### Target volume per atom of Si5Ge6Pb (Cm) and the share of Ge replaced by C that yields it

For Si5Ge6Pb (Cm), we vary the share of Ge replaced by C until the volume per atom matches 11.6 Å³ within 0.6 Å³. All runs use PET-MAD-S 1.6 in UPET 0.3.1. The available settings are limited to 0, 33.3, 50, 83.3 and 100 %.

At 0 %, the first calculation yields 22.9 Å³. Because the first run already sits at the end of the available range and its result is too high, the search continues on the one remaining side with 50 %, which yields 16.6 Å³.

A linear estimate from the last two runs places the target near 90 %. We run the closest available setting, 83.3 %, and obtain 13.1 Å³. The last two runs define a straight line that meets the target at about 98 %. We therefore calculate at 100 %, the nearest option, which gives 11.5 Å³. The result meets the target of 11.6 Å³ within the tolerance, so the search stops after four runs.

We summarize all of these runs in the table below, listed in the order in which they ran.

```
share replaced (%)  volume per atom (Å³)
0                                   22.9
50                                  16.6
83.3                                13.1
100                                 11.5
```